At which thickness of a film with (010) faces does the ionisation energy of OsP2 (Pnnm) come to 5.230 eV, within 0.010 eV? This is answered with AM05 in SIESTA. These calculations start from structures relaxed with r2SCAN. The available runs are limited to 8.8, 11.8, 14.7 and 17.7 Å.

At 8.8 Å, the first run gives 5.080 eV. Too low a result at the end of the range leaves only one direction open. The first run gave such a result. The next run therefore uses 14.7 Å. It yields 5.279 eV. The target lies between the results at 8.8 Å and 14.7 Å. So the next run is at 11.8 Å, between the two. It gives 5.231 eV. The result is close enough to the target. The search took three runs.